Task for CoNi2RuSi8 (P2/m): tune the biaxial strain in the (001) plane until the strain normal to the plane hits 2.495 %, within 0.200 %. All runs use PBE in VASP. The setup allows runs at -2.4, -1.2, +1.2 and +2.4 % and at no other settings.

We begin with +2.4 %, which yields -1.967 %. The value so far is too low. Since a crystal that is stretched in a plane usually gets thinner across it, the next run moves to +1.2 %, which gives -0.996 %.

Drawing a straight line through the last two points puts the target near -3.1 %. At -2.4 %, the nearest option, we obtain 2.524 %. The value is close enough to 2.495 %, so the search closes after three runs.